I want to find the share of Te replaced by P at which the density of LaTe (rock salt) reaches 6.47 g/cm³, within 0.07 g/cm³, using PBEsol calculations in VASP 6.6.1. The settings open to me are 0, 25, 50, 75 and 100 %, and nothing else.

Starting at 50 %, I get 6.10 g/cm³. Below target. One run is not enough to choose a direction, so next is 0 %, giving 6.78 g/cm³.

By a straight line through the last two results, the target lies at about 23 %. I ran the nearest setting, 25 %, and got 6.45 g/cm³. Close enough to 6.47 g/cm³. Search done.